The question is which of 10 crystals that contain lanthanum reaches a density of 5.363 g/cm³, with a tolerance of 0.200 g/cm³. PET-MAD-S 1.6 calculations in UPET test one candidate at a time.

The table gives the mean atomic mass, already known, for every candidate.

```
candidate  structure  mean atomic mass (u)
La2PN           R-3m                 80.70
La3Pt3As4      I-43d                130.17
LaFeAsO       P4/nmm                 71.42
Ba2LaNbO6      Fm-3m                 60.25
NaLaZr2O6       Imm2                 44.03
LaNi2Si         R-3m                 71.10
LaB12          Fm-3m                 20.66
LaCuAsCl         R3m                 78.21
LaHg       CsCl type                169.75
LiLaW2Se8        I-4                 95.44
```

Within crystals that contain lanthanum, mean atomic mass and density mostly rise together in earlier results, with a higher mean atomic mass giving a higher density. This guides which candidate comes next.

The first calculation, for LaNi2Si, gives 6.848 g/cm³. The result is too high. Next is NaLaZr2O6, whose mean atomic mass is lower at 44.03 u, and it gives 5.428 g/cm³. This crystal meets the target within the tolerance, which ends the search.